### Finding the thickness of a film with (110) faces that gives InSb (zinc blende) a chosen minimum direct gap

The aim here is to find the thickness of a film with (110) faces at which the minimum direct gap of InSb (zinc blende) reaches 0.696 eV, to within 0.020 eV. This was done with calculations using PBE in VASP. The calculations were limited to the settings 7, 9.4, 11.7 and 14.1 Å. Any answer therefore refers to one of these values rather than to a point in between.

The search began with a run at 14.1 Å, giving 0.402 eV. The first run used the setting at one end of the available range, and the value it gave was too low. This meant that only the settings on one side of it were left to try, so the next run used 11.7 Å, which gave 0.500 eV.

Moving in the same direction but further, to 9.4 Å, gives 0.702 eV. Since this is within the tolerance, the search stopped at this point, having taken three runs.